# Finding a target ionisation energy among sheets that contain manganese

Among 10 sheets that contain manganese, we look for an ionisation energy of 6.18 eV, within 0.05 eV. Calculations with PBEsol in VASP 6.6.1 test the candidates one after another. We start from earlier calculations. They give the following mean nearest-neighbour distance for the candidates.

```
candidate   mean nearest-neighbour distance (Å)
MgMnBr4                                  2.6591
MnBi2S4                                  2.6494
MnBiSbTe4                                2.9340
MnCdCl4                                  2.5356
MnCdBr2Cl2                               2.6025
MnCdBr4                                  2.6840
MnNiCl4                                  2.3972
MnBi2Se4                                 2.7674
MnBiSbSe4                                2.7448
MnBiSbS4                                 2.6253
```

Earlier results for sheets that contain manganese show a trend. Those with a larger mean nearest-neighbour distance mostly have a lower ionisation energy. This guides the choice.

Candidate one is MnCdCl4. Its calculated ionisation energy is 6.27 eV. Above target, so the search turns to a larger mean nearest-neighbour distance. MnBiSbS4 has 2.6253 Å and gives 5.21 eV. The linear estimate is a mean nearest-neighbour distance of about 2.5432 Å. Nearest among the rest is MnCdBr2Cl2, with 2.6025 Å. Its result is 6.18 eV. It meets the tolerance. This crystal is the answer, found after three runs.